Among 11 crystals of space group P3m1, the aim is one with a minimum direct gap of 2.3 eV, give or take 0.1 eV. The minimum direct gap is calculated with r2SCAN+D3(BJ) in GPAW 26.7.0 for one candidate after another. The structures themselves come from an earlier relaxation with PBE.

The table below lists the mean atomic mass of each candidate, known beforehand.

<table>
<tr><th>candidate</th><th>mean atomic mass (u)</th></tr>
<tr><td>HgZnTe2</td><td>130.3</td></tr>
<tr><td>Al3SbAs2</td><td>58.8</td></tr>
<tr><td>Al4GaInSb6</td><td>85.3</td></tr>
<tr><td>GaInP2</td><td>61.6</td></tr>
<tr><td>ZnHgSe2</td><td>106.0</td></tr>
<tr><td>Al2Ga4As3P3</td><td>54.2</td></tr>
<tr><td>Mg2Cd2TeS3</td><td>62.2</td></tr>
<tr><td>Al2AsP</td><td>40.0</td></tr>
<tr><td>MgZnCdTe3</td><td>97.5</td></tr>
<tr><td>CdGePN</td><td>57.5</td></tr>
<tr><td>In2AsP</td><td>83.9</td></tr>
</table>

For crystals of space group P3m1, earlier calculations suggest that the minimum direct gap is mostly smaller when the mean atomic mass is higher. The choice of candidates follows that trend.

Starting with GaInP2, the calculation gives 1.0 eV.

To bring the value up, a crystal with a lower mean atomic mass is chosen: Al2AsP, at 40.0 u. It gives 2.3 eV.

That matches the target of 2.3 eV, so this crystal is the one sought.